Setting the band gap of MoS2 (P6_3/mmc) through the choice of biaxial strain in the (0001) plane

The task is to find the biaxial strain in the (0001) plane that puts the band gap of MoS2 (P6_3/mmc) at 1.30 eV, with a tolerance of 0.01 eV. We calculate with HSE06@PBE, using GPAW. All structures were first relaxed with PBE+D3(BJ). The calculations here then started from them. The available settings are -4.5, -3, -1.5 and 0 %. There are no runs at any other setting.

At 0 %, the result is 1.25 eV. Too low at an extreme setting means the search can only move one way. The next run uses -3 % and returns 1.34 eV. A straight line through the last two runs reaches the target at about -1.7 %. The nearest available setting is -1.5 %, which gives 1.28 eV. The results for -3 % and -1.5 %, two neighbouring settings, lie on either side of 1.30 eV. Neither is within the tolerance. Closest is -1.5 %, at 1.28 eV. Joining the two results with a straight line, the target is reached at about -2.0 %.